# Matching a target mean nearest-neighbour distance within a set of crystals of four elements

Which of 15 crystals of four elements has a mean nearest-neighbour distance of 2.0020 Å, to within 0.0300 Å? To answer this, candidates are calculated one after another with PBEsol in the unnamed plane-wave code. For all candidates, the mean atomic mass is available in advance, as shown below.

\begin{tabular}{lr}
\hline
candidate & mean atomic mass (u) \\
\hline
Zr3HfAl2C2 (P3m1) & 66.27 \\
MgTaNbO6 (P-42\_1m) & 43.79 \\
Ti2Ta3NbN6 (P-6m2) & 67.96 \\
V2CoRhGe2 (Pmn2\_1) & 68.16 \\
AlGa2Ag3S6 (P31m) & 56.87 \\
ZrTi2WGe4 (I-4m2) & 82.66 \\
WSiGe2O8 (P3m1) & 40.43 \\
Ba2TiRuO6 (Fm-3m) & 51.96 \\
TiPbTeO2 (I4mm) & 82.93 \\
ScAlBi2O6 (R3) & 58.59 \\
Ni2AuPdSn2 (P4/nmm) & 109.70 \\
Zr3PbO4F6 (Fm-3m) & 47.06 \\
CsYGa4H4 (P2/m) & 50.47 \\
ZrHf2C2N (P3m1) & 81.04 \\
GaIn3SbN3 (Pm) & 72.25 \\
\hline
\end{tabular}

Among crystals of four elements, a higher mean atomic mass has in earlier results mostly gone with a larger mean nearest-neighbour distance, and the selection is guided accordingly.

The first candidate is Ba2TiRuO6, with a calculated mean nearest-neighbour distance of 2.1431 Å. Since the result is too high, the search moves to a lower mean atomic mass. The candidate WSiGe2O8, whose mean atomic mass is 40.43 u, gives 1.7019 Å. Drawing a straight line through the two most recent results, one expects the target at a mean atomic mass of roughly 48.27 u. Among those left, Zr3PbO4F6 (47.06 u) is nearest, and its result is 2.1786 Å. A linear estimate from the two latest results gives a mean atomic mass of approximately 44.60 u. Of the candidates not yet calculated, MgTaNbO6 lies nearest at 43.79 u, and it yields 1.9870 Å. The search among the crystals is therefore complete, with this crystal meeting the target of 2.0020 Å.